This page tracks a search among 8 point defects in crystals that contain lanthanum. The goal is a defect formation energy of 1.588 eV, give or take 0.200 eV. Candidates are calculated one by one with PBE in CP2K.

The outward shift of the neighbours of every candidate is already known from earlier calculations. Here they are.

| candidate | crystal structure | defect | mean outward shift of neighbours (Å) |
|---|---|---|---|
| LaAl2Pb2 | P-3m1 | Al-on-Pb antisite, cell of 30 atoms | -0.29 |
| LaY2ScO6 | R3 | Y-on-La antisite, cell of 40 atoms | -0.10 |
| LaSe | rock salt | Se vacancy, cell of 31 atoms | 0.02 |
| LaAlRu | Imma | Al-on-Ru antisite, +2.25% biaxial strain in the (001) plane, cell of 24 atoms | 0.07 |
| LaTaO4 | Cmc2_1 | O vacancy (site 2 of 4), cell of 23 atoms | -0.02 |
| LaHg | CsCl type | Hg vacancy, cell of 31 atoms | -0.03 |
| La2BiO2 | I4/mmm | Bi vacancy, cell of 24 atoms | -0.03 |
| La2LuYO6 | P3m1 | O vacancy (next to 3 La and 1 Y), cell of 29 atoms | 0.00 |

In earlier results for point defects in crystals that contain lanthanum, candidates whose outward shift of the neighbours is larger mostly have a defect formation energy that is higher. We rely on this when choosing.

1. The search begins with the Y-on-La antisite in LaY2ScO6, which gives -0.352 eV.
2. Since the value is too low, we look for a larger outward shift of the neighbours. The Hg vacancy in LaHg has -0.03 Å. It gives 1.513 eV.

The result is close enough to the target. So this crystal is the one we wanted.